The question for ZnHgTeSe (P3m1) is at which share of Hg replaced by Cd its volume per atom reaches 28.33 Å³, within 0.01 Å³. We are answering it with PBEsol calculations in VASP. Only 0, 33.3, 66.7 and 100 % are open to us as settings for the runs.

Starting from 33.3 %, we get 28.23 Å³. This falls short of the target, and a single run gives no direction, so we added a run at 66.7 %. The result is 28.14 Å³. The value moved away from the target, so the next run is on the other side, at 0 %, giving 28.33 Å³. That is within the tolerance, so the search ends here after three runs.